Which of 10 crystals of two elements has a transverse speed of sound of 2.5 km/s, within 0.1 km/s? To find out, I calculated the transverse speed of sound of the candidates one at a time with PET-OMAD-S in UPET. Below is the mean atomic mass of every candidate, which did not need to be calculated:

| candidate | mean atomic mass (u) |
|---|---|
| V3Ir (Pm-3n) | 86 |
| TiAl3 (I4/mmm) | 32 |
| MgSe (rock salt) | 52 |
| Mg2Si (antifluorite) | 26 |
| Pt3Ru (Cu3Au type) | 172 |
| NbMo3 (P4/mmm) | 95 |
| CO2 (I-42d) | 15 |
| PdRh (P4/mmm) | 105 |
| NbW2 (I4/mmm) | 154 |
| Ge11C3 (Cm) | 60 |

The search was guided by a trend seen in earlier results for crystals of two elements, namely that a higher mean atomic mass mostly comes with a lower transverse speed of sound. Starting with MgSe, I obtained a transverse speed of sound of 3.2 km/s. As the value was too high, I moved to V3Ir, whose mean atomic mass of 86 u is higher. It gave 3.2 km/s. That is too high, so I took a crystal with a higher mean atomic mass next: PdRh, with a mean atomic mass of 105 u. It gave 2.9 km/s. To bring the value down, the next crystal needed a higher mean atomic mass. I took NbW2, with 154 u, and the result was 2.4 km/s. This is the crystal I was looking for, so the search ends here.